Goal: a band gap of 2.10 eV, within 0.08 eV, among 14 crystals of space group P-43m. Method: r2SCAN in the unnamed code, applied to one candidate after another.

For each candidate, the mean atomic mass is already known:

```
candidate,mean atomic mass (u)
BeCu3O4,32.96
Li3VTe4,72.77
ZrSn3C4,61.92
NaSrIn3P4,64.33
Hg4Te3Se,158.02
Cd4TeS3,84.18
La3GdPt4Bi4,182.52
ZrTi3Co4Sb4,79.80
Cd4Cu4AsP3,72.64
Si3SnC4,31.38
NaLuRhSb,105.66
SiGe4Pb3,117.53
GaIn3P4,67.26
MgCd3Se4,84.68
```

For crystals of space group P-43m, mean atomic mass and band gap tend to move in opposite directions. A higher mean atomic mass mostly means a smaller band gap. This trend steers the search.

1. The search begins with NaLuRhSb, which gives 0.00 eV.
2. Too low. The next choice is Si3SnC4, whose mean atomic mass is lower, at 31.38 u. Its result is 2.05 eV.

The target was 2.10 eV. This crystal meets it, so the search stops here.